Target: minimum direct gap = 4.9 eV ± 0.3 eV. Candidates: 9 crystals that contain silicon. Method: G0W0@PBE in VASP 6.6.1, one candidate per run. The atomic positions and cell shapes come from an earlier relaxation with LDA. The mean atomic mass of each candidate is already known and is listed below.

```
candidate,structure,mean atomic mass (u)
SiO2,P4_2/mnm,20.0
SnSiO4,I4_1md,35.1
SiSn3C4,P-43m,54.0
Mg2SiGeO6,R3,24.5
SiO2,P3_121,20.0
TiSiO4,Cmmm,23.3
MgSiO3,R-3,20.1
Si3SnC4,P-43m,31.4
Si3Sn,P-4m2,50.7
```

In earlier results for crystals that contain silicon, the minimum direct gap mostly falls as the mean atomic mass rises: a higher mean atomic mass goes with a smaller minimum direct gap. The candidates are chosen accordingly. The first run, on MgSiO3, yields 9.3 eV. The value is above the target, which calls for a higher mean atomic mass. SnSiO4, at 35.1 u, gives 4.7 eV. The tolerance is met, and this crystal is the one looked for. The search took two runs.